Which of 11 films with (10-10) faces attains an ionisation energy of 5.0 eV, within a tolerance of 0.1 eV? Candidates are calculated in turn, at the r2SCAN level in GPAW 26.7.0.

The band gap of every candidate is already known from previous calculations. The values are as follows.

| candidate | crystal structure | film | band gap (eV) |
|---|---|---|---|
| HgS(10-10) | wurtzite | 7.2 Å | 0.9 |
| ZnPbSeS(10-10) | P6_3mc | 6.8 Å | 2.3 |
| CdTe(10-10) | wurtzite | 4.0 Å | 2.1 |
| CdCN2(10-10) | R-3m | 6.1 Å | 0.8 |
| GeSn(10-10) | wurtzite | 11.2 Å, H-capped | 0.7 |
| BeS(10-10) | wurtzite | 17.7 Å | 4.0 |
| ZnSe(10-10) | wurtzite | 10.5 Å | 2.3 |
| Ge(10-10) | P6_3/mmc | 3.5 Å, H-capped | 1.9 |
| ZrSiC2(10-10) | P6_3mc | 14.2 Å | 0.2 |
| BP(10-10) | wurtzite | 8.3 Å | 0.9 |
| SiC(10-10) | P6_3mc | 8.0 Å, H-capped | 3.2 |

In earlier results for films with (10-10) faces, the band gaps and ionisation energies have mostly risen together, a larger band gap usually meaning a higher ionisation energy. The selection follows this pattern. The first candidate is BeS(10-10), whose ionisation energy comes out at 6.6 eV. The next candidate, Ge(10-10), has a smaller band gap, namely 1.9 eV, since the last result was too high. Its value is 5.0 eV. This is the crystal that was sought, and the search ends after two runs.